The lattice parameter c of TiPtTe4 (P2/m) depends on the pressure. Which pressure gives 6.53 Å, within 0.01 Å? PBE+D3(BJ) calculations in VASP are used to find out. Runs are available only at 0, 2, 4 and 6 GPa.

At 0 GPa, the first run gives 6.70 Å. Current value: too high. It is known that pressure usually shortens the lattice parameters. That points to 4 GPa, which gives 6.53 Å. That is close enough to 6.53 Å. Search done after two runs.